Looking through crystals that contain titanium for a target value of bulk modulus

Target: a bulk modulus of 184.3 GPa, within 2.0 GPa, for one of 12 crystals that contain titanium. Calculations are done one at a time with GFN1-xTB in tblite.

Earlier calculations give the volume per atom of each candidate:

| candidate | structure | volume per atom (Å³) |
|---|---|---|
| Ti7MoN8 | P2/m | 9.2 |
| TiC | zinc blende | 12.0 |
| ScTi3C4 | Cmmm | 10.0 |
| TiSi3C4 | P3m1 | 11.3 |
| Ti4CN3 | Pm-3m | 9.4 |
| TiN | rock salt | 9.2 |
| ZrTi5C2N2 | C2 | 11.6 |
| Ti4MoN3 | P6_3/mmc | 11.5 |
| ZrTi7N8 | C2/m | 9.2 |
| Ti4C3N | Pm-3m | 9.7 |
| Ti3CN2 | C2/c | 9.4 |
| Hf2Ti5N7 | Immm | 9.5 |

Earlier results for crystals that contain titanium show that those with a larger volume per atom mostly have a lower bulk modulus. This guides the choice.

Run 1 is ZrTi7N8. Result: 229.8 GPa.

The result is above target. Next comes Ti4MoN3, whose volume per atom is larger at 11.5 Å³, and it gives 189.4 GPa.

A straight line through the last two results puts the target at a volume per atom of about 11.8 Å³. Nearest among those left is TiC (12.0 Å³), which gives 183.6 GPa.

Done after three runs. TiC gives 183.6 GPa, close enough to 184.3 GPa.